A target work function among films that contain magnesium

Which of 11 films that contain magnesium has a work function of 4.463 eV, within 0.050 eV, is determined by calculating the work function for one candidate at a time with PBE in VASP.

The table below lists the mean nearest-neighbour distance of each candidate, taken from earlier calculations.

```
candidate,crystal structure,film,mean nearest-neighbour distance (Å)
MgHg2(110),I4/mmm,11.1 Å,2.9765
Mg3ScCd2(110),–,"8 Å, Sc at the surface",2.9995
SrMg(110),CsCl type,11.8 Å,3.4938
Li3Mg2(010),C2/m,9.6 Å,2.8919
MgPtO2(11-20),R-3m,8.9 Å,1.9567
Mg4CdAg5(110),P4/mmm,7.1 Å,2.8499
LiMg2Ag(110),Heusler,7.1 Å,2.8466
MgNiO2(11-20),R-3m,7.5 Å,2.0316
LaMgHg2(110),Heusler,5.3 Å,3.1673
MgCu2O3(100),Pmmn,6.1 Å,1.9020
Li2MgAu2Sn(10-10),–,"8 Å, Mg at the surface",2.7912
```

Among films that contain magnesium, a larger mean nearest-neighbour distance has mostly gone with a smaller work function in earlier results. The choice of candidate is guided by this.

1. A value of 3.756 eV is calculated for the first candidate, LiMg2Ag(110).
2. A smaller mean nearest-neighbour distance is sought because the last value is too low. The candidate MgNiO2(11-20) (2.0316 Å) is taken and gives 3.974 eV.
3. With the result too low, MgCu2O3(100) is calculated next, as its mean nearest-neighbour distance of 1.9020 Å is smaller. The value obtained is 4.635 eV.
4. The last two results, joined by a straight line, point to a mean nearest-neighbour distance of about 1.9357 Å. The candidate MgPtO2(11-20), with 1.9567 Å, lies closest and gives 4.444 eV.

This crystal is therefore the one sought, and the search ends after four runs.